Which of 9 crystals that contain phosphorus has a density of 2.47 g/cm³, within 0.20 g/cm³? We calculate the density candidate by candidate with PBE in CP2K. We start from the mean atomic mass, which is known for all candidates:

```json
[
  {"candidate": "AlGaB2P4", "structure": "P-42m", "mean atomic mass (u)": 30.28},
  {"candidate": "Mg2SnPCl3", "structure": "P4/mmm", "mean atomic mass (u)": 43.52},
  {"candidate": "Ga4AsP2N", "structure": "R3m", "mean atomic mass (u)": 53.72},
  {"candidate": "Al3Ga2InP6", "structure": "P31m", "mean atomic mass (u)": 43.42},
  {"candidate": "TaNb3As4P4", "structure": "Cm", "mean atomic mass (u)": 73.60},
  {"candidate": "ScAlP2", "structure": "R3m", "mean atomic mass (u)": 33.47},
  {"candidate": "Nb4P2O", "structure": "P-6m2", "mean atomic mass (u)": 64.22},
  {"candidate": "B4As2PN", "structure": "R3m", "mean atomic mass (u)": 29.76},
  {"candidate": "Pb3P2N2", "structure": "Pm", "mean atomic mass (u)": 101.65}
]
```

The choice follows a trend seen in earlier results for crystals that contain phosphorus. Those with a higher mean atomic mass mostly also have a higher density.

The first candidate is Al3Ga2InP6, and its density comes out as 3.31 g/cm³. Too high. Next comes ScAlP2, with a lower mean atomic mass of 33.47 u. We obtain 2.37 g/cm³. That is within the tolerance, so the search has found its crystal.